Finding the thickness of a film with (001) faces that gives WSi2 (I4/mmm) a target density of states near the Fermi level

The goal is a density of states near the Fermi level of 0.583 states/eV per atom, within 0.030 states/eV per atom, for WSi2 (I4/mmm), and the setting we vary is the thickness of a film with (001) faces. All runs use PBEsol in Quantum ESPRESSO 7.5. Only the settings 3.9, 7.8, 11.7 and 15.7 Å are available for runs, so the search is limited to these.

A first run at 15.7 Å comes out at 0.365 states/eV per atom. Since the extreme setting we began with gave a value that was too low, the search could only proceed in one direction. Running 7.8 Å next gave 0.587 states/eV per atom. With that, the result sits within the tolerance of the target, and the search closes after two runs.